Here we look for a pressure that brings the mean nearest-neighbour distance of MnFeH2O4 (Pmc2_1) to 1.3726 Å. The tolerance is 0.0010 Å. The runs use r2SCAN in VASP 6.6.1. Only a fixed set of settings can be run: 0, 2, 4 and 6 GPa.

We start at 0 GPa. The result is 1.3959 Å. With the value too high, we look to what we know: pressure usually brings the atoms closer together. This points to 2 GPa, which gives 1.3875 Å. Using a straight line through the last two runs, we expect the target near 5.5 GPa. The closest setting is 6 GPa, and it gives 1.3729 Å. That falls within the tolerance. We are done after three runs.